Among 12 crystals of two elements, which one has an elastic constant C13 of 165.8 GPa, within 5.0 GPa? PBE calculations in VASP are run for one candidate at a time. Volume per atom for each candidate, from earlier calculations:

| candidate | structure | volume per atom (Å³) |
|---|---|---|
| Si7Pb | I-42m | 22.4 |
| CuRu3 | P4/mmm | 13.4 |
| SiSn | P-3m1 | 27.8 |
| Nb2Mn | P-3m1 | 15.6 |
| NiPd | P4/mmm | 13.2 |
| ZnNi | P4/mmm | 12.1 |
| VSi2 | P6_222 | 12.8 |
| CoCu2 | I4/mmm | 11.6 |
| GaP | R-3m | 21.0 |
| MoC | WC type | 10.4 |
| AlRh | P3m1 | 14.7 |
| Ni2Pd | CdI2 type | 12.6 |

For crystals of two elements, earlier results indicate that the elastic constant C13 is mostly lower where the volume per atom is larger. The search uses this to decide which candidate to try. Run 1 is CoCu2. Its elastic constant C13 comes out as 124.6 GPa. Too low, so the search moves to a smaller volume per atom. MoC has 10.4 Å³ and gives 163.2 GPa. This crystal meets the target. Done.